# Selection of a crystal by bulk modulus from crystals with the bcc structure

We sought, among 9 crystals with the bcc structure, a crystal with a bulk modulus of 202.47 GPa to within 10.00 GPa. Candidates were calculated one after another with LDA using CP2K 2026.2. As a starting point, the table below lists the volume per atom of each candidate as obtained in earlier calculations.

| candidate | volume per atom (Å³) |
|---|---|
| Cr | 10.822 |
| V | 12.538 |
| Sb | 26.015 |
| Na | 34.825 |
| Bi | 29.760 |
| Mo | 15.105 |
| Fe | 10.610 |
| K | 67.114 |
| As | 17.852 |

Among crystals with the bcc structure, a larger volume per atom has mostly been found together with a lower bulk modulus in earlier results, and the selection of candidates was guided accordingly.

The first candidate, Cr, gives a bulk modulus of 313.58 GPa. Since the result is too high, Sb, whose volume per atom is larger at 26.015 Å³, was calculated next, giving 69.16 GPa. Linear estimation from the two most recent results points to a volume per atom of about 17.729 Å³. Among the remaining crystals, As, with 17.852 Å³, is closest and gave 97.95 GPa. To raise the result, we selected a crystal with a smaller volume per atom: V, at 12.538 Å³. Its calculation yields 208.17 GPa. This agrees with the target of 202.47 GPa within the tolerance, so this crystal is the one sought, identified after four runs.